I searched for the biaxial strain in the (001) plane that gave TbRhSi3 (I4mm) an in-plane stress of 1.11 GPa within 0.08 GPa, calculating each setting with CHGNet 0.3.0 in the chgnet package. Runs were possible at -1.5, -0.75, +0.75 and +1.5 % and at no other settings.

The first run, at -0.75 %, gave -0.10 GPa.

The result so far was too low, and more stretching needs more tensile stress. That pointed to +0.75 % as the next setting, which gave 0.64 GPa.

Drawing a straight line through the last two results put the target at roughly +1.70 %, so I ran the closest available setting, +1.5 %. It gave 1.17 GPa.

That met the target: at +1.5 % the value was 1.17 GPa, against 1.11 GPa, after three runs in total.

The runs described above, in the order they were made, were as follows:

| strain (%) | in-plane stress (GPa) |
|---|---|
| -0.75 | -0.10 |
| 0.75 | 0.64 |
| 1.5 | 1.17 |